Goal: find which of 11 crystals of space group Cm that contain carbon has a shear modulus of 50 GPa, within 5 GPa. We calculate the shear modulus one candidate at a time with PET-MAD-S 1.6 in UPET. The formation energies of the candidates come from earlier calculations and are listed below.

| candidate | formation energy (eV/atom) |
|---|---|
| Si7GeSn3C3 | 0.508 |
| HfTa2NbC4 | −0.841 |
| Si3Ge5C2 | 0.333 |
| Si8GeSn6C | 0.306 |
| Si6GeSnC8 | −0.046 |
| TaSi3Ge3C | 0.355 |
| ZrHf5C3N3 | −1.590 |
| Zr3Hf3CN5 | −1.792 |
| Ti5WC3 | −0.714 |
| Si4Ge4PbC | 0.270 |
| Si9GeC4 | 0.178 |

Earlier results for crystals of space group Cm that contain carbon show that those with a higher formation energy mostly have a lower shear modulus. This guides the choice of candidates.

Ti5WC3 goes first, with a shear modulus of 67 GPa. That is too high, so we move to a crystal with a higher formation energy: Si6GeSnC8, at −0.046 eV/atom. It gives 158 GPa. Against expectation, Si6GeSnC8 takes us further from the target. Clearly the formation energy is not the only factor. We carry on. We need a lower value and turn to Si7GeSn3C3, with a higher formation energy of 0.508 eV/atom. It returns 50 GPa. The result meets the target of 50 GPa, so this crystal is the answer.